For Mg2SeS (P-4m2), the minimum direct gap should come to 2.70 eV, within 0.01 eV, and the task is to find the strain along [100] under uniaxial stress that does this. Calculations are made with PBEsol in Quantum ESPRESSO. Runs are possible only at the following settings: -3, -2, -1 and 0 %.

The run at -3 % comes out at 2.57 eV. The value from the first run, taken at an end of the range, was too low. The settings left to try all lie on the same side of it. Of these, -2 % is next, with a result of 2.62 eV. A linear estimate from the last two points puts the target near -0.4 %. I run at 0 %, the closest setting, and get 2.70 eV. That is close enough to the target of 2.70 eV, and the search stops after three runs.